For a set of 14 films with (0001) faces, a candidate with a surface energy of 1.114 J/m², within 0.090 J/m², was sought. The calculations were performed with GPAW 26.7.0 and PBE, one candidate at a time.

The following table lists the candidates together with their mean nearest-neighbour distance, taken from earlier calculations.

<table>
<tr><th>candidate</th><th>crystal structure</th><th>film</th><th>mean nearest-neighbour distance (Å)</th></tr>
<tr><td>NbCo3(0001)</td><td>P6_3/mmc</td><td>8.3 Å</td><td>2.4826</td></tr>
<tr><td>Ru(0001)</td><td>hcp</td><td>8.5 Å</td><td>2.5966</td></tr>
<tr><td>Na3P(0001)</td><td>P6_3/mmc</td><td>8.8 Å</td><td>2.9079</td></tr>
<tr><td>Li3Ga2(0001)</td><td>R-3m</td><td>13.8 Å</td><td>2.6480</td></tr>
<tr><td>LiAg2(0001)</td><td>P-3m1</td><td>13.6 Å</td><td>2.7561</td></tr>
<tr><td>Co(0001)</td><td>P6_3/mmc</td><td>18.2 Å</td><td>2.4574</td></tr>
<tr><td>TaGe2(0001)</td><td>P6_222</td><td>11.3 Å</td><td>2.6170</td></tr>
<tr><td>ScHf3(0001)</td><td>P6_3/mmc</td><td>10.1 Å</td><td>2.9975</td></tr>
<tr><td>Al2Cu(0001)</td><td>CdI2 type</td><td>6.2 Å</td><td>2.6876</td></tr>
<tr><td>Pb(0001)</td><td>hcp</td><td>8.9 Å</td><td>3.5061</td></tr>
<tr><td>NbGe2(0001)</td><td>P6_222</td><td>9.1 Å</td><td>2.6382</td></tr>
<tr><td>Mg3Au(0001)</td><td>P6_3/mmc</td><td>4.3 Å</td><td>2.7685</td></tr>
<tr><td>Ge3N4(0001)</td><td>P6_3/m</td><td>6.2 Å</td><td>1.8112</td></tr>
<tr><td>In(0001)</td><td>R-3m</td><td>9.8 Å</td><td>3.2888</td></tr>
</table>

Candidates were selected with the help of earlier results for films with (0001) faces, which show that a larger mean nearest-neighbour distance mostly coincides with a lower surface energy.

The search was started with Li3Ga2(0001), giving 1.655 J/m².

This result is too high, so a crystal with a larger mean nearest-neighbour distance was chosen next: Na3P(0001), whose mean nearest-neighbour distance is 2.9079 Å. It gave 0.323 J/m².

According to a linear estimate, the target corresponded to a mean nearest-neighbour distance of about 2.7536 Å. The next candidate was LiAg2(0001) (2.7561 Å), which gave 0.575 J/m².

The result lay below the target. Accordingly, a candidate with a smaller mean nearest-neighbour distance was selected, namely Al2Cu(0001) (2.6876 Å), which gave 1.110 J/m².

With this value, the crystal sought was found, and no further candidates were examined.